Which of 13 crystals that contain rhenium has a density of 8.0 g/cm³, within 0.1 g/cm³? The density is calculated for one candidate at a time with rev-vdW-DF2 in VASP.

The mean atomic mass of each candidate is known in advance and given below.

| candidate | structure | mean atomic mass (u) |
|---|---|---|
| TaNb2ReS8 | P2/m | 67.5 |
| Re4Te7Se | P3m1 | 143.1 |
| FeReSe2S2 | P3m1 | 77.4 |
| ReSnSe2S2 | P2/m | 87.8 |
| ReMoS4 | P-3m1 | 68.4 |
| TaReSe4 | P2/m | 113.8 |
| ReWMoS6 | Cm | 73.2 |
| Ag2ReCl6 | R-3 | 68.3 |
| Re2Te3Se | Imm2 | 139.0 |
| ReMoSe4 | P2_1/m | 99.7 |
| ReWTeSe3 | P3m1 | 122.4 |
| LiAgReI6 | R3 | 118.0 |
| PtReSe4 | P2/m | 116.2 |

The choice follows a trend from earlier results for crystals that contain rhenium: where the mean atomic mass is higher, the density is mostly higher as well.

For TaNb2ReS8, the first candidate, the calculated density is 5.9 g/cm³. Since the value falls short of the target, we pick ReMoSe4, with a higher mean atomic mass of 99.7 u. Its result is 8.0 g/cm³. This crystal is the match, and the search concludes.